At which pressure does LiCuAgS2 (I-4m2) reach a mean nearest-neighbour distance of 2.416 Å, within 0.003 Å? We answer this with PBEsol calculations in GPAW 26.7.0. We can run at 0, 2, 4 and 8 GPa only.

At 0 GPa, the first result is 2.451 Å. It is known that pressure usually brings the atoms closer together. As the current value is too high, the search moves to 4 GPa and obtains 2.418 Å. This lies within the tolerance of the target, so the search ends after two runs.